### InPS4 (I-4): choice of biaxial strain in the (100) plane for a target strain normal to the plane

At what biaxial strain in the (100) plane does the strain normal to the plane of InPS4 (I-4) reach 0.46 %, within 0.09 %? Calculations with MACE-MPA-0 in MACE 0.3.16 answer this. No setting other than -1.5, -0.75, +0.75 and +1.5 % is open for a run.

First run: -0.45 % at +0.75 %. A value that is too low calls for a change of setting. It is known that a crystal that is stretched in a plane usually gets thinner across it. This points to -1.5 %. With -1.5 %, the value is 0.93 %. The last two points, joined by a straight line, meet the target at about -0.73 %. The closest setting on offer is -0.75 %. There the value is 0.44 %. This is within the tolerance of the target. The search ends.